# Setting the volume per atom of AlCu (C2/m) through the share of Cu replaced by Ni

For AlCu (C2/m), the share of Cu replaced by Ni is sought at which the volume per atom comes to 13.674 Å³ within 0.050 Å³. The runs use PBEsol in SIESTA. Calculations are available only at the following settings: 0, 20, 60, 80 and 100 %.

A first run is made at 100 %. It gives 12.599 Å³. Because the first setting lay at the limit of the range and the value came out too low, only one side is left to search. The run at 60 % gives 12.943 Å³.

Moving further in the same direction, the run at 0 % gives 13.652 Å³. The target of 13.674 Å³ is thus met within the tolerance, and the search stops here.